The aim is to find which of 10 crystals of two elements has a maximum zone-centre phonon frequency without LO shift of 258.9 cm⁻¹, within 8.0 cm⁻¹, calculating one candidate at a time with PBEsol in GPAW 26.7.0. From earlier calculations, volume per atom is already known for each candidate:

```
candidate,structure,volume per atom (Å³)
Li2Se,antifluorite,17.799
NiW2,fluorite,15.540
WMo,Cmme,15.511
YCu,CsCl type,20.154
MnAl,CsCl type,12.439
InSe,Pnnm,25.329
NbW2,P-3m1,16.159
TiAs,rock salt,16.830
Al3Ir,Cu3Au type,14.245
Bi3Sb,R3m,33.265
```

For crystals of two elements, earlier results indicate that maximum zone-centre phonon frequency without LO shift mostly falls where volume per atom is larger. The search uses this to pick candidates.

The first candidate is NiW2, with a maximum zone-centre phonon frequency without LO shift of 186.9 cm⁻¹.

Too low. Next is Al3Ir, whose volume per atom of 14.245 Å³ is smaller, with a result of 375.1 cm⁻¹.

Next, WMo is chosen, since its volume per atom of 15.511 Å³ lies nearest to the 15.045 Å³ given by a straight line through the last two results. It gives 257.6 cm⁻¹.

This crystal is the one that was looked for, and the search ends here.